Calculations with HSE06@PBE (GPAW) were used to establish which pressure brings the minimum direct gap of AlGaBN3 (P3m1) to 4.67 eV, with a tolerance of 0.02 eV. Prior to computing the properties, each structure was relaxed with PBE. Only the settings 0, 4, 8 and 12 GPa were accessible in the calculations.

Starting at 12 GPa, the calculation yields 4.93 eV. Here the opening run sat at a limit of the range and came out too high. The search therefore turns to the remaining side, where 8 GPa gives 4.80 eV. The linear estimate based on the last two runs is about 4.0 GPa. Running at the nearest available setting, 4 GPa, yields 4.67 eV. With this value inside the tolerance, the search is complete.